We are looking for a crystal with an electron affinity of 5.17 eV, give or take 0.10 eV, among 9 films with (11-20) faces that contain oxygen. Each candidate is calculated in turn with HISS, using the unnamed code. Before these calculations, all structures were relaxed with HSE06. From earlier work, the band gap of each candidate is as follows.

```
candidate         crystal structure    film  band gap (eV)
MgTiO3(11-20)                   R3c   5.1 Å           5.82
La2MgHfO6(11-20)                R-3   8.6 Å           5.64
SrTa2O6(11-20)                P-31m   7.9 Å           6.65
ZnSiO3(11-20)                   R-3   4.8 Å           5.57
CoAs2O6(11-20)                P-31m   4.8 Å           4.57
CuScO2(11-20)                  R-3m   4.8 Å           3.83
La2MgMnO6(11-20)                R-3  11.0 Å           3.84
In2O3(11-20)                   R-3c   8.3 Å           2.92
Y2ZnNiO6(11-20)                 R-3   5.4 Å           2.60
```

For films with (11-20) faces that contain oxygen, earlier data show a smaller electron affinity mostly accompanying a larger band gap. That trend informs which candidate comes next.

We begin with La2MgMnO6(11-20). Its electron affinity is calculated as 3.76 eV.

That is too low, so a crystal with a smaller band gap is next: In2O3(11-20), whose band gap is 2.92 eV. It gives 5.24 eV.

This is the crystal we were looking for, so the search stops here.